Strain along [010] under uniaxial stress needed for a given volume per atom in Si3Ge13 (Cm)

The question here is at which strain along [010] under uniaxial stress the volume per atom of Si3Ge13 (Cm) reaches 21.97 Å³, within 0.01 Å³. It is answered with Tersoff calculations in LAMMPS 22 Jul 2025. Calculations for this entry are available only at -1.5, -1, -0.5 and 0 %.

At 0 %, the starting point, the calculation yields 22.11 Å³.

So far the result is too high. It is known that stretching a crystal usually gives it more volume, so −1 % is the natural next step, and it gives 21.97 Å³. The value is close enough to the target of 21.97 Å³, which ends the search after two runs.